The question is which of 10 crystals of space group P3m1 that contain arsenic has a lattice parameter a of 4.6624 Å. A tolerance of 0.0200 Å is allowed. Each candidate is calculated one at a time with RPBE in SIESTA. We already know the mean atomic mass of every candidate. The table lists these values.

| candidate | mean atomic mass (u) |
|---|---|
| In3SbAsP | 95 |
| Al2GaAs2P | 51 |
| In3Sb2As | 110 |
| ZrHfAsC | 89 |
| In3As2P | 88 |
| Ga3SbAsP | 73 |
| AlIn2As3 | 80 |
| Al3SbAsP | 51 |
| Al3SbAs2 | 59 |
| Al2GaSbAs2 | 66 |

The choice rests on earlier results for crystals of space group P3m1 that contain arsenic. There, a higher mean atomic mass mostly comes with a larger lattice parameter a.

First candidate: AlIn2As3, with a lattice parameter a of 4.3258 Å. The value is too low. We choose In3SbAsP, whose mean atomic mass is higher, at 95 u. It returns 4.4870 Å. The value falls short of the target. We pick a higher mean atomic mass. In3Sb2As has 110 u and yields 4.6623 Å. The result meets 4.6624 Å. So this crystal is the answer.